The question here is at which biaxial strain in the (001) plane the strain normal to the plane of GeSn3O8 (I-42m) reaches -0.816 %, to within 0.200 %. We answer it with rigid-ion Morse calculations in LAMMPS. We can run calculations at -2.4, -1.2, +1.2 and +2.4 % and at no other settings.

A first calculation at -1.2 % yields 0.927 %. The value so far is too high. Since a crystal that is stretched in a plane usually gets thinner across it, the next run moves to +2.4 %, which gives -1.580 %.

The linear estimate based on the last two results is about +1.3 %, so the next run is at +1.2 %, the nearest available setting. It gives -0.826 %. The result lies within the tolerance, which ends the search after three runs.

The table below lists every run described above, in the order they were carried out.

```
strain (%)  normal strain (%)
-1.2                    0.927
2.4                    -1.580
1.2                    -0.826
```